For Ga8SbP7 (Cm), the strain along [010] under uniaxial stress that brings the density to 4.15 g/cm³ within 0.01 g/cm³ was sought through calculations with PBE in VASP. Only the values 0, +1.5, +3 and +4.5 % can be sampled in the calculations.

The calculation at 0 %, the first of the series, gave 4.25 g/cm³. The result up to this point was too high. This, together with the fact that stretching a crystal usually lowers its density, led to +3 % being calculated next, and 4.18 g/cm³ was obtained.

According to a straight line through the two latest results, the target lies at about +4.3 %. At +4.5 %, the nearest possible setting, 4.15 g/cm³ was obtained. As this falls within the tolerance, no further settings were examined.